### Finding the biaxial strain in the (001) plane that gives H2C7S6 (P-1) a chosen band gap

Let's find the biaxial strain in the (001) plane at which the band gap of H2C7S6 (P-1) hits 1.91 eV, within 0.01 eV. We use VASP 6.6.1 with HSE06+D3(BJ) for each run. The geometry of each crystal comes from an earlier relaxation with r2SCAN+D3(BJ). Keep in mind that runs are possible only at -3, -2, -1 and 0 %, and at no other setting.

Starting at 0 %, we get 2.01 eV.
Starting at the edge of the available settings gave a value above what we want. Nothing lies past that edge, so the search can only continue inward, with -2 %. That run gives 1.97 eV.
Closer, but not there yet. Going further, to -3 %, gives 1.92 eV.
This is close enough to 1.91 eV, and we can stop after three runs.